For Ti6AlSiC4 (P-6m2), I searched for the biaxial strain in the (0001) plane that sets its volume per atom to 12.83 Å³, within 0.03 Å³, using PET-OMat-S in UPET. Only the following settings could be computed: 0, +1, +2 and +3 %.

I started at 0 % and got 12.44 Å³. So far the value was too low. It is well established that stretching a crystal usually gives it more volume, so the next setting to try was +2 %, and it gave 12.82 Å³. That result lies within the tolerance, so two runs were all it took.